For Sc2AlGaS6 (R3), the strain along [0001] under uniaxial stress is sought at which the transverse strain equals -0.437 %, within 0.050 %. Calculations with PBEsol, carried out in ABINIT 10.8.3, provide the answer. It should be understood that results can be obtained solely at -2, -1, +1 and +2 %.

The initial run is made at +1 %. It gives -0.280 %. At this stage the result is too high. It is known that a crystal that is stretched in one direction usually shrinks across it, and the search therefore moves to +2 %, where the value is -0.547 %. No available setting meets the tolerance. The results for +1 % and +2 %, which are neighbours, enclose the target of -0.437 %, and linear interpolation between them places it at about +1.6 %. The nearest result is that of +2 %, namely -0.547 %.